# Tuning the mean nearest-neighbour distance of Cs2YAgCl6 (Fm-3m) by strain along [001] under uniaxial stress

At which strain along [001] under uniaxial stress does the mean nearest-neighbour distance of Cs2YAgCl6 (Fm-3m) reach 2.8332 Å, within 0.0007 Å? PBEsol calculations in VASP answer this. Runs can be done only at 0, +1.5, +3 and +4.5 %.

At +3 %, the first result is 2.8310 Å. The result is below the target, and the direction to move is not yet known. A run at +1.5 % gives 2.8345 Å. No setting reaches the target 2.8332 Å within the tolerance. The target lies between the results for the neighbouring settings +1.5 % and +3 %, and the closer one is +1.5 % with 2.8345 Å. Linear interpolation puts the target at about +2.1 %.